# Target energy above the undeformed crystal of KTaO3 (cubic perovskite): search over shear strain ε_xy

Runs with PBE in the unnamed code determine at which shear strain ε_xy the energy above the undeformed crystal of KTaO3 (cubic perovskite) comes to 6.6 meV/atom, within 0.3 meV/atom. Calculations can be run at +0.33, +0.67, +1, +1.67 and +2 % only.

First run at +1.67 %: 4.5 meV/atom. The value so far is too low. Since the energy rises as the crystal is deformed further, the next run uses +2 %, which gives 6.5 meV/atom. This meets the target within the tolerance. The search ends after two runs.